Tuning the density of SiO2 (P6_3/mmc) by adjusting the pressure

Calculations with PBE, run in SIESTA 5.4.2, are used to find the pressure that brings the density of SiO2 (P6_3/mmc) to 1.919 g/cm³, allowing 0.005 g/cm³ either way. Any answer has to come from a short list, since runs are available at 0, 2, 4 and 6 GPa and nowhere in between.

At 0 GPa, the starting point, the result is 1.876 g/cm³. At this point the value is too low. It is well established that pressure raises the density, so 2 GPa is the sensible next step. It gives 1.904 g/cm³.

On a straight line through the last two points, the target falls at about 3.1 GPa. The closest setting we can use is 4 GPa, and it yields 1.931 g/cm³. Neither 2 GPa nor 4 GPa will do, although the target of 1.919 g/cm³ sits between their results. These are neighbouring settings, so nothing in between is available. The best that can be offered is 4 GPa, at 1.931 g/cm³, while a linear estimate places the ideal setting near 3.1 GPa.